Picking a crystal by maximum zone-centre phonon frequency without LO shift among crystals of space group R3m

Which of 8 crystals of space group R3m has a maximum zone-centre phonon frequency without LO shift of 450.3 cm⁻¹, within 20.0 cm⁻¹? The maximum zone-centre phonon frequency without LO shift is calculated with PET-MAD-S 1.6 in UPET 0.3.1, one candidate at a time. The table below lists the volume per atom of every candidate, taken from earlier calculations.

| candidate | volume per atom (Å³) |
|---|---|
| Al7P3N4 | 14.1 |
| Ga2SbP | 24.4 |
| NaSbTeSe | 28.9 |
| CdPbTeSe | 28.7 |
| ZnPb3Te3Se | 39.5 |
| Zr2TaNb2N5 | 11.4 |
| GaAlN2 | 10.9 |
| Al3Ga2As3P2 | 21.9 |

Earlier results for crystals of space group R3m show that those with a larger volume per atom mostly have a lower maximum zone-centre phonon frequency without LO shift, and this guides the choice.

1. The search begins with NaSbTeSe, whose maximum zone-centre phonon frequency without LO shift is 174.5 cm⁻¹.
2. Since the result is too low, we pick a crystal with a smaller volume per atom, namely Al3Ga2As3P2 (21.9 Å³), and get 439.7 cm⁻¹.

This crystal matches the target of 450.3 cm⁻¹ within the tolerance, so it is the one we were looking for.